At what biaxial strain in the (0001) plane does the band gap of HfSiO4 (P-6m2) reach 4.71 eV, within 0.02 eV? This is determined by calculations with r2SCAN+rVV10 in VASP 6.6.1. Calculations are possible at -4.5, -3, -1.5 and 0 % and at no other settings.

Starting at 0 %, the result is 5.17 eV.

The first value, obtained at the extreme setting, exceeds the target. Only one side is left open, and the next run, with −3 %, gives 4.92 eV.

The last two runs, joined by a straight line, point to about −5.5 %. At −4.5 %, the nearest setting available, the result is 4.72 eV.

The target is reached at −4.5 %, where the value is 4.72 eV.